Tuning the transverse strain of Ge (diamond) through the strain along [111] under uniaxial stress

I looked for the strain along [111] under uniaxial stress at which Ge (diamond) has a transverse strain of -0.13 %, within 0.03 %. The runs used Tersoff in LAMMPS 22 Jul 2025. We can only run it at -1.6, -0.8, +0.8 and +1.6 %.

I began with a run at -1.6 %. It came out at 0.26 %.
The value is too high. From physics, a crystal that is stretched in one direction usually shrinks across it. So the next run uses +0.8 %. The result is -0.12 %.
This lies within the tolerance of the target. The search took two runs.